## Which biaxial strain in the (0001) plane gives Hg5TeSeS3 (R3m) the density we want?

Using Stillinger-Weber in LAMMPS 22 Jul 2025, we search for the biaxial strain in the (0001) plane at which the density of Hg5TeSeS3 (R3m) equals 8.244 g/cm³ within 0.020 g/cm³. You can only run the calculation at the following settings: -4.5, -3, -1.5 and 0 %.

Starting at 0 %, we obtain 7.980 g/cm³. So far the value is too low. Since stretching a crystal usually lowers its density, the next run uses −1.5 %, which gives 8.109 g/cm³. A linear estimate based on the last two runs points to about −3.1 %. We take the nearest available setting, −3 %, which gives 8.238 g/cm³. This is within the tolerance, so the search ends here.